We look for the biaxial strain in the (0001) plane at which the in-plane stress of ScAlO3 (R3c) reaches 4.00 GPa within 0.70 GPa, and answer this with PET-OMat-S calculations in UPET 0.3.1. The available settings are -1.6, -0.8, +0.8 and +1.6 %, and no others.

The first run, at +1.6 %, gives 6.98 GPa.

The current result is too high. It is known that more stretching needs more tensile stress. The search accordingly steps to -0.8 %, where the value becomes -3.63 GPa.

A straight line through the two latest results crosses the target near +0.93 %. We therefore calculate at +0.8 %, the nearest setting, and get 3.63 GPa.

The value falls within the tolerance, and the search concludes here.